To find an electronic permittivity of 2.8, within 0.2, among 9 crystals that contain lithium, I ran LDA calculations in Quantum ESPRESSO for one candidate after another. The geometries used here come from an earlier relaxation with PBE.

Listed here is the band gap of each candidate, as obtained in earlier calculations.

```
candidate     structure  band gap (eV)
Li2HfN2           P-3m1            1.8
Li2PdO2            Immm            1.1
LiI            wurtzite            4.1
LiBr           wurtzite            4.5
LiNbO2         P6_3/mmc            1.6
Li2O       antifluorite            4.8
Li2ZrN2           P-3m1            1.6
Li4SO            P4/mmm            2.6
Na3LiH4           Pm-3m            3.3
```

Among crystals that contain lithium, a larger band gap has generally gone together with a lower electronic permittivity in earlier results. The selection here is guided accordingly.

For the first candidate, Li2ZrN2, the electronic permittivity comes out as 7.7. That is too high, so the next candidate should have a larger band gap: LiBr, at 4.5 eV. It gave 2.8. The result agrees with 2.8, which identifies this crystal as the one sought.